Progress report: searching crystals that contain zinc for a chosen minimum direct gap

Among 12 crystals that contain zinc, we want one with a minimum direct gap of 1.927 eV, accepting a deviation of up to 0.070 eV. The candidates are run one by one with PBE+D3(BJ) in GPAW 26.7.0. We did not relax the structures with the same method. They had been relaxed with PBEsol before these calculations.

The following table lists the mean atomic mass of each candidate, known before the search.

```
candidate    structure  mean atomic mass (u)
MgZn3O4           Amm2                  35.6
CdZnS2           P-4m2                  60.5
MgZn4O5           P3m1                  36.6
MgZnO2              Cm                  30.4
MgZn3O4          I-42m                  35.6
Zn3P2O8         P2_1/c                  29.7
Zn10TeSe8S          Cm                  72.3
ZnBeO2           I-42d                  26.6
MgZnO2           P-4m2                  30.4
Mg3ZnS4          P-6m2                  33.3
Zn3Sb2S2Cl8       C2/m                  52.5
Zn3Se2S         Cmc2_1                  64.4
```

We let earlier results guide the search. For crystals that contain zinc, those with a higher mean atomic mass have mostly shown a smaller minimum direct gap.

Our first calculation was for MgZn3O4 (I-42m). Its minimum direct gap is 1.370 eV.

The target lies higher, so we went to a crystal with a lower mean atomic mass: ZnBeO2, at 26.6 u, which gives 2.803 eV.

A linear estimate from the two most recent results gives a mean atomic mass of about 32.1 u. The nearest remaining crystal is Mg3ZnS4, with 33.3 u, and it gives 1.754 eV.

Since the value is too low, we picked Zn3P2O8, which has a lower mean atomic mass of 29.7 u. The result is 3.807 eV.

That is too high, so the next candidate should have a higher mean atomic mass. We chose MgZnO2 (Cm), whose mean atomic mass is 30.4 u, and it gives 1.882 eV.

This is within the tolerance, so this crystal is the one sought.